Target: a lattice parameter a of 2.873 Å for Ti8Mo4CN3 (P-3m1), within 0.003 Å, set by pressure. Runs use r2SCAN in the unnamed code. Calculations are available only at 0, 4, 8, 12 and 16 GPa.

First run: 4 GPa, with 2.903 Å. With the value too high and given that pressure usually shortens the lattice parameters, the next run uses 12 GPa. It gives 2.872 Å. The target 2.873 Å is met within the tolerance, which ends the search after two runs.